Matching a wanted formation energy within a set of crystals that contain silicon

Here we have 12 crystals that contain silicon. We want one whose formation energy is 0.25 eV/atom, give or take 0.06 eV/atom. The runs use PBEsol in VASP, one candidate at a time. We already have the volume per atom for all candidates from earlier calculations. They are listed below.

| candidate | volume per atom (Å³) |
|---|---|
| CoPdSi2Ge2 (R-3m) | 15.031 |
| Si3SnPbC3 (P3m1) | 15.786 |
| SiSb (rock salt) | 21.841 |
| ZnCu2SiSe4 (I-4) | 20.806 |
| MgGa2SiAs4 (Ama2) | 23.189 |
| SiGeSnO6 (P1) | 14.400 |
| SiCO4 (Cmmm) | 7.427 |
| BaTlSiH (P3m1) | 23.150 |
| W3MoSi7Ge (Pmm2) | 13.547 |
| SiSnSb2 (P4/mmm) | 23.424 |
| ZrHf2Si3N8 (P1) | 11.530 |
| CoIrRu2Si8 (R3m) | 14.296 |

We choose the next candidate with a rule from earlier results. For crystals that contain silicon, the formation energy is mostly higher when the volume per atom is larger.

We begin with W3MoSi7Ge and obtain -0.43 eV/atom. This is too low. So we pick a crystal with a larger volume per atom: ZnCu2SiSe4, with 20.806 Å³. It gives -0.39 eV/atom. The value is below the target. Next comes SiSnSb2, whose volume per atom is larger at 23.424 Å³. The result is 0.25 eV/atom. It is within the tolerance, so the search ends with this crystal.